The question is which of 10 crystals that contain chlorine has a density of 2.2 g/cm³, within 0.1 g/cm³. I answer it by calculating the candidates one after another with CHGNet 0.3.0+D3(BJ) in the chgnet package. The following table lists the known mean atomic mass for each candidate.

```
candidate	mean atomic mass (u)
Cs2NaLaCl6 (Fm-3m)	64.0
Rb2AgBiCl6 (Fm-3m)	70.0
BaCl2 (fluorite)	69.4
LiCl (rock salt)	21.2
BeCl2 (CdI2 type)	26.6
Cs2ScAgCl6 (Fm-3m)	63.1
NaCl (rock salt)	29.2
KCl (rock salt)	37.3
BiClO (P4/nmm)	86.8
CuCl (wurtzite)	49.5
```

I used a trend from earlier results for crystals that contain chlorine. Those with a higher mean atomic mass mostly also have a higher density.

1. Starting with Cs2NaLaCl6, I get 3.2 g/cm³ for the density.
2. Since the result is too high, I moved to CuCl, whose mean atomic mass is lower at 49.5 u. The result is 4.4 g/cm³.
3. Against the rule of thumb, CuCl took the result further from the target. The mean atomic mass is clearly not the only factor, and the search goes on. Since the result is too high, I moved to LiCl, whose mean atomic mass is lower at 21.2 u. The result is 2.2 g/cm³.

With this result, I have found the crystal I was looking for, after three runs.